Our task is to find, among 15 gallium-doped crystals that contain tin, a crystal whose substitution energy equals 0.56 eV within 0.05 eV. Calculations with PBEsol in GPAW are carried out for one candidate at a time. The table below lists the change in volume per atom of the candidates, as obtained in earlier calculations.

<table>
<tr><th>candidate</th><th>crystal structure</th><th>defect</th><th>change in volume (%)</th></tr>
<tr><td>Si14GeSn</td><td>P-42m</td><td>Ga-doped, cell of 32 atoms</td><td>0.5</td></tr>
<tr><td>CrCuSnS4</td><td>Imma</td><td>Ga-doped, cell of 28 atoms</td><td>-1.8</td></tr>
<tr><td>Si4Ge5Sn</td><td>Cm</td><td>Ga-doped, cell of 30 atoms</td><td>0.4</td></tr>
<tr><td>GeSn</td><td>wurtzite</td><td>Ga-doped, cell of 36 atoms</td><td>-1.3</td></tr>
<tr><td>CdSnAs2</td><td>I-42d</td><td>Ga-doped, cell of 32 atoms</td><td>-1.5</td></tr>
<tr><td>Si10GeSn5</td><td>P2</td><td>Ga-doped, cell of 32 atoms</td><td>-1.2</td></tr>
<tr><td>SnC</td><td>zinc blende</td><td>Ga-doped, cell of 32 atoms</td><td>-1.2</td></tr>
<tr><td>Ge7Sn</td><td>R3m</td><td>Ga-doped, cell of 32 atoms</td><td>-1.6</td></tr>
<tr><td>SnGeSiC</td><td>R3m</td><td>Ga-doped, cell of 28 atoms</td><td>0.4</td></tr>
<tr><td>Cu2HgSnS4</td><td>I-42m</td><td>Ga-doped, cell of 32 atoms</td><td>-1.6</td></tr>
<tr><td>Si2Ge9Sn</td><td>P3m1</td><td>Ga-doped, cell of 48 atoms</td><td>-1.1</td></tr>
<tr><td>Cu2ZnSnS4</td><td>I-42m</td><td>Ga-doped, cell of 32 atoms</td><td>-1.5</td></tr>
<tr><td>Si5Ge2Sn</td><td>P3m1</td><td>Ga-doped, cell of 32 atoms</td><td>0.2</td></tr>
<tr><td>Si3Sn2C5</td><td>R3m</td><td>Ga-doped, cell of 30 atoms</td><td>1.2</td></tr>
<tr><td>SiGeSn</td><td>P3m1</td><td>Ga-doped, cell of 24 atoms</td><td>-0.2</td></tr>
</table>

Since earlier results for gallium-doped crystals that contain tin show that a larger change in volume per atom mostly accompanies a higher substitution energy, we let the change in volume per atom guide the choice.

1. For Ga-doped CdSnAs2, the first candidate, the substitution energy is found to be 0.08 eV.
2. Since the value is too low, the next candidate should have a larger change in volume per atom. We choose Ga-doped SiGeSn (-0.2 %), which gives 0.04 eV.
3. The result for Ga-doped SiGeSn has moved away from the target, contrary to the rule of thumb. Evidently the change in volume per atom is not all that determines the outcome. The search continues. Since the value is too low, the next candidate should have a larger change in volume per atom. We choose Ga-doped Si14GeSn (0.5 %), which gives 0.53 eV.

The value is within the tolerance of the target, and this crystal is the one sought.